Here the pressure is varied until the band gap of YAlO3 (P3m1) lies within 0.020 eV of 3.196 eV. Every run uses PBE and the program FLEUR. It should be borne in mind that the atomic positions and cell shapes come from a prior relaxation with PBEsol. The settings at which a run can be made are 0, 2, 4 and 6 GPa, and none besides.

The opening run is made at 2 GPa, and it returns 3.087 eV. This is too low, and a single run cannot tell us which way to go, so a second run is made at 6 GPa. It gives 3.313 eV. From a linear estimate, about 3.9 GPa should hit the target. The closest available setting is 4 GPa, and its result is 3.206 eV. That result is close enough to the target of 3.196 eV, and the search ends after three runs.